In this example we search 12 crystals of space group Pna2_1 for a band gap of 3.7 eV, allowing 0.2 eV, and we calculate the band gap of one candidate at a time with HSE06@PBE in GPAW 26.7.0. The crystal structures used here had been relaxed beforehand with PBE.

As a guide, the following table gives the known mean atomic mass of each candidate.

| candidate | mean atomic mass (u) |
|---|---|
| MgSiSb2 | 74.0 |
| LiInS2 | 46.5 |
| ZnSiN2 | 30.4 |
| SnO2 | 50.2 |
| MgSiP2 | 28.6 |
| InAlN2 | 42.5 |
| MgSiAs2 | 50.6 |
| MgSiN2 | 20.1 |
| GeO2 | 34.9 |
| GaInO3 | 46.5 |
| CdAs2 | 87.4 |
| CdP2 | 58.1 |

Our choice is guided by earlier results for crystals of space group Pna2_1, in which a higher mean atomic mass mostly went along with a smaller band gap.

For the first candidate, CdP2, the band gap comes to 2.1 eV.

As the last result is too low, we pick GeO2, whose mean atomic mass of 34.9 u is lower, and find 5.3 eV.

This is too high, so a crystal with a higher mean atomic mass is chosen next: SnO2, with a mean atomic mass of 50.2 u. It gives 3.7 eV.

The calculation for SnO2 gives 3.7 eV, which meets the target, so the search ends after three runs.